### LaScO3 (P3m1): minimum direct gap controlled by pressure

Which pressure gives LaScO3 (P3m1) a minimum direct gap of 3.872 eV, to within 0.006 eV? PBEsol runs in SIESTA 5.4.2 settle this. The accessible settings are limited to 0, 1.5, 3 and 4.5 GPa.

At 0 GPa the first run gives 3.762 eV. Since the first run sat at one end of the range and came out too low, only the settings on the opposite side are left. 3 GPa is next and gives 3.838 eV. The last two runs give a linear estimate of about 4.3 GPa. At 4.5 GPa, the nearest available setting, the result is 3.873 eV. This lies within the tolerance of the target, so no further run is needed. Total: three runs.